Target band gap among crystals of three elements

Among 16 crystals of three elements, the workflow seeks one with a band gap within 0.2 eV of 6.1 eV, calculating the band gap with HSE12 in VASP 6.6.1 for one candidate at a time. The structures were relaxed beforehand with HSE06.

The mean atomic mass of each candidate is already known:

| candidate | structure | mean atomic mass (u) |
|---|---|---|
| Ge2Bi2S5 | Cm | 80.39 |
| Ge2Bi2Se5 | Cm | 106.45 |
| ZnSnP2 | I-42d | 61.51 |
| Zr3SnO8 | I-42m | 43.36 |
| GaCuSe2 | I-42d | 72.80 |
| AgInTe2 | I-42d | 119.47 |
| CdSiSb2 | I-42d | 96.00 |
| Al2BAs3 | Imm2 | 48.26 |
| AlCuSe2 | I-42d | 62.12 |
| BaCu2O2 | I4_1/amd | 59.28 |
| TaNO | P2_1/c | 70.32 |
| ZrSnO4 | I4_1/a | 45.66 |
| CsIBr2 | R-3m | 104.90 |
| GaHO2 | Pnma | 25.68 |
| TiSiO4 | P6_3mc | 23.32 |
| Ge2Bi2Te5 | Cm | 133.47 |

Within crystals of three elements, candidates with a higher mean atomic mass have mostly shown a smaller band gap in earlier results, which directs the selection.

The search starts with Al2BAs3, whose band gap comes out as 1.7 eV.

Too low. A candidate with a lower mean atomic mass is next, TiSiO4 (23.32 u), which gives 6.5 eV.

Linear estimate: mean atomic mass of about 25.40 u. Nearest remaining candidate: GaHO2 (25.68 u), giving 6.0 eV.

This is the crystal being looked for. The search ends after three runs.